Target: a lattice parameter a of 4.8336 Å for GaIn3O6 (R3), to within 0.0300 Å, by varying the share of In replaced by Al. Calculations were done with PBEsol in VASP 6.6.1. Only 0, 33.3, 66.7 and 100 % can be used as settings for the runs.

We started at 66.7 %, which gives 5.0216 Å.

That is too high, and one run does not show which way to go, so we tried 0 % next, which gives 5.3924 Å.

The result moved away from the target, so the next run is at 100 %, in the opposite direction, giving 4.8323 Å.

This is close enough to 4.8336 Å, and the search ends after three runs.

By interpolation, the value 4.8336 Å itself lies at about 99.8 %.